### The mean nearest-neighbour distance of Zn6Te5Se (P3m1) as a function of strain along [1-100] under uniaxial stress

To determine the strain along [1-100] under uniaxial stress that gives Zn6Te5Se (P3m1) a mean nearest-neighbour distance of 2.5807 Å (within 0.0005 Å), I performed calculations with PBEsol in VASP. The available data are limited to the settings -2, -1, 0, +1 and +2 %.

The run at 0 %, with which I began, gives 2.5793 Å. The search has so far produced a value that is too low. As stretching a crystal usually moves its atoms apart, the setting to try next is +1 %. Its result is 2.5816 Å. The closest I can get is +1 %, which gives 2.5816 Å. The target of 2.5807 Å lies between the results for 0 % and +1 %, neighbouring settings with no other available setting between them, and neither is within the tolerance. Joining the two results by a straight line, I find the target at about +0.6 %.